Which of the crystals that contain nickel comes closest to the wanted density

This page tracks a search through 8 crystals that contain nickel for a density of 8.659 g/cm³ within 0.100 g/cm³, with each candidate calculated separately in CP2K 2026.2 at the PBE level.

The following table lists the mean atomic mass of all candidates, which is already available.

| candidate | mean atomic mass (u) |
|---|---|
| Ni2Pd2Pt2Si3 (Amm2) | 89.40 |
| NiPd2RuSi4 (Pm) | 60.62 |
| NiPtSi2 (Pmn2_1) | 77.49 |
| NbInNi2 (P4/mmm) | 81.28 |
| Al4Ni2IrRu (R-3m) | 64.83 |
| NiPt3Si4 (R3) | 94.53 |
| NiIrRu2 (P3m1) | 113.26 |
| NiPdSi4 (R-3m) | 46.24 |

The choice is guided by a pattern seen in earlier results for crystals that contain nickel: a higher mean atomic mass mostly comes with a higher density. The first candidate is Al4Ni2IrRu, and its density comes out as 8.298 g/cm³. Below target. The next choice is NbInNi2, with a higher mean atomic mass of 81.28 u. Its result is 8.680 g/cm³. With this result the search is complete, as this crystal is the one we set out to find.